Picking out a crystal of wanted volume per atom from crystals that contain bismuth

We search 12 crystals that contain bismuth for one with a volume per atom of 17.0 Å³, within 0.9 Å³, computing candidates one by one with vdW-DF-cx in SIESTA. For guidance, the known mean atomic mass of every candidate is listed here.

| candidate | mean atomic mass (u) |
|---|---|
| In2Bi (antifluorite) | 146.21 |
| LiBi6Se8 (R-3) | 126.17 |
| BiClO (P4/nmm) | 86.81 |
| LaAl2BiO6 (P4/nbm) | 49.78 |
| Pd2SnBi (P-6m2) | 135.13 |
| BiSbTe (P3m1) | 152.78 |
| LiNbAlBiO6 (Pm) | 43.18 |
| Sr2TaBiO6 (R-3) | 66.12 |
| In2BiSb (P4mm) | 140.09 |
| BiSb3Te4Se2 (Cm) | 124.26 |
| LiSnBi (half-Heusler) | 111.54 |
| GeBi2P2I2 (R-3m) | 115.19 |

Guiding the search is a trend seen earlier in crystals that contain bismuth, whose members with a higher mean atomic mass mostly show a larger volume per atom.

A first run on LiNbAlBiO6 yields 11.9 Å³.

Too low. Moving to a higher mean atomic mass, we try Sr2TaBiO6 (66.12 u) and get 14.9 Å³.

A straight line through the last two results puts the target at a mean atomic mass of about 82.18 u. Of the candidates left, BiClO comes nearest with 86.81 u, and it gives 18.4 Å³.

After three runs, no untried candidate has a mean atomic mass between 66.12 u and 86.81 u, which is the range where the results and the search rule place the wanted crystal. Closest was BiClO, with 18.4 Å³.